We screen 12 crystals of three elements for an elastic constant C33 of 208.3 GPa, allowing 9.0 GPa, with sequential PET-OMat-S calculations in UPET. The following table collects the volume per atom of each candidate as obtained in earlier calculations.

| candidate | volume per atom (Å³) |
|---|---|
| GaInAs2 (P3m1) | 26.767 |
| CoNiTe2 (R-3m) | 18.479 |
| TiNiSi4 (R-3m) | 14.842 |
| Al3NiCu2 (P4/mmm) | 12.764 |
| Fe2GeSn (P-6m2) | 16.291 |
| Ni2Cu2Ir (R-3m) | 12.179 |
| ZrNiGe (P6_3mc) | 16.078 |
| MnCuPt (P3m1) | 14.104 |
| MgTa11Si8 (P4/m) | 15.904 |
| CaMnSb2 (I4/mmm) | 25.118 |
| TaMoN2 (P6_3/mmc) | 10.497 |
| NiAgRu2 (P4/mmm) | 13.925 |

The choice of candidates follows a trend seen in earlier results for crystals of three elements. In these, a larger volume per atom usually comes with a lower elastic constant C33. Our first calculation, for Ni2Cu2Ir, gives 317.8 GPa. A larger volume per atom should lower the result, so we calculate MnCuPt, with 14.104 Å³, and find 235.9 GPa. A straight line through the last two results puts the target at a volume per atom of about 14.753 Å³. Of the remaining candidates, TiNiSi4 comes closest (14.842 Å³) and gives 235.9 GPa. Since the result is too high, the next candidate has a larger volume per atom. MgTa11Si8 (15.904 Å³) gives 297.9 GPa. Contrary to the rule of thumb, MgTa11Si8 takes the value further from the target. The volume per atom evidently does not decide the outcome alone, and the search goes on. To bring the value down, we move to CoNiTe2, which has a larger volume per atom (18.479 Å³). Its result is 92.8 GPa. From a straight line through the two most recent results, the target corresponds to a volume per atom of about 17.029 Å³. The closest remaining crystal is Fe2GeSn (16.291 Å³), with a result of 201.9 GPa. The crystal thus meets the target of 208.3 GPa, and no further candidate is needed.